The goal is to find, among 10 crystals that contain manganese, a crystal whose volume per atom is 22.1 Å³ to within 0.4 Å³. The volume per atom was computed with PBE+U in VASP 6.6.1, candidate by candidate. Known mean atomic mass for all candidates:

| candidate | mean atomic mass (u) |
|---|---|
| Li3Mn3AgO6 (P1) | 29.96 |
| NaMn2F7 (Cmmm) | 26.59 |
| ScNbMn2O6 (R3) | 34.37 |
| Mn6O5F7 (C2) | 30.14 |
| K2Mn3Si5O14 (P-1) | 25.31 |
| Eu2MnZn4 (P4/nmm) | 88.63 |
| NaV4Mn3O12 (P-1) | 29.18 |
| Cs2K2Mn3O5 (P-1) | 49.07 |
| NaLiMnO3 (Fdd2) | 22.14 |
| Ba2Ca2MnF10 (C2/m) | 39.98 |

Earlier results for crystals that contain manganese show that a higher mean atomic mass mostly goes with a larger volume per atom, so that's a useful guide for picking the next candidate.

Starting with Ba2Ca2MnF10, the calculated volume per atom is 16.4 Å³. The value falls short, so the search moves to a higher mean atomic mass. Cs2K2Mn3O5, with 49.07 u, comes out at 19.5 Å³. Too low means going to a higher mean atomic mass. For Eu2MnZn4 (mean atomic mass 88.63 u) the result is 21.9 Å³. This one meets the target of 22.1 Å³, so the search ends here after three runs.